To find out which pressure brought the lattice parameter a of CuSbSeO (R3m) to 3.9211 Å (within 0.0040 Å), I did a series of calculations in VASP with PBEsol. The set of settings open to calculation was 0, 2, 4 and 8 GPa, and nothing else.

The starting point was 0 GPa, and the run there gave 3.9436 Å.

The result so far was too high, and pressure usually shortens the lattice parameters. That pointed to 4 GPa as the next setting, which gave 3.9012 Å.

Drawing a straight line through the last two results put the target at roughly 2.1 GPa, so I ran the closest available setting, 2 GPa. It gave 3.9215 Å.

The result was within the tolerance, which ended the search after three runs.